Searching among crystals that contain gold for a chosen formation energy

One at a time, 11 crystals that contain gold are examined with MS2 in GPAW to find a crystal whose formation energy comes to 0.170 eV/atom, within 0.030 eV/atom. Each candidate's volume per atom is known from earlier work of this kind and is shown in the following table.

```
candidate              volume per atom (Å³)
AgAu (R-3m)                            16.9
ScAuGe (half-Heusler)                  20.0
Na2InAuP2 (P-4m2)                      20.8
ZrGaAu (half-Heusler)                  20.2
BaAuAs (P-6m2)                         27.3
HfGaAu (half-Heusler)                  19.8
Al2Au (antifluorite)                   18.1
AgAu (WC type)                         17.0
TaAu (P4/mmm)                          17.0
Au3Rh (Cu3Au type)                     16.3
ScAuSi (half-Heusler)                  19.4
```

The choice of candidates is guided by a trend seen in earlier results for crystals that contain gold, in which a larger volume per atom is mostly accompanied by a lower formation energy. The first candidate is AgAu (WC type), whose formation energy comes out as -0.035 eV/atom. The last result lies below the target, which points to a crystal with a smaller volume per atom. Au3Rh, at 16.3 Å³, produces 0.171 eV/atom. This crystal is therefore the one sought, and the search ends here.